The question here is which pressure brings the density of Al3B4N7 (Cm) to 2.71 g/cm³, within 0.02 g/cm³. We answer it with r2SCAN+rVV10 calculations in VASP. The possible settings are 0, 2, 4, 6 and 8 GPa. Runs at other values are not an option.

At 0 GPa, the first calculation comes out at 2.47 g/cm³. The value so far is too low. Since pressure raises the density, the next setting to try is 4 GPa, which gives 2.68 g/cm³.

The step was in the right direction but too short, so we go on to 8 GPa and get 2.83 g/cm³. The target lies between the results at 4 GPa and 8 GPa, so the next run is at 6 GPa, in between. It gives 2.76 g/cm³. The search ends without a match. Settings 4 GPa and 6 GPa sit next to each other and bracket the target of 2.71 g/cm³, but both results miss it by more than the tolerance. Of the two, 4 GPa comes closer, with 2.68 g/cm³. Drawing a straight line between them puts the target at roughly 4.7 GPa.